### Finding the share of Cd replaced by Mg that gives CdI2 (single layer) a chosen mean nearest-neighbour distance

The target is a mean nearest-neighbour distance of 2.937 Å for CdI2 (single layer), with a tolerance of 0.003 Å. Runs with PET-OMAD-S in UPET 0.3.1 are made at different values of the share of Cd replaced by Mg until it is met. No settings other than 0, 25, 50, 75 and 100 % can be run.

The initial run is made at 0 % and gives 2.973 Å.
The opening run, at an outermost setting, returned a value above the target. All remaining candidates lie on one side of it. The search continues with 25 %, which gives 2.937 Å.
This lies within the tolerance of the target, and the search ends.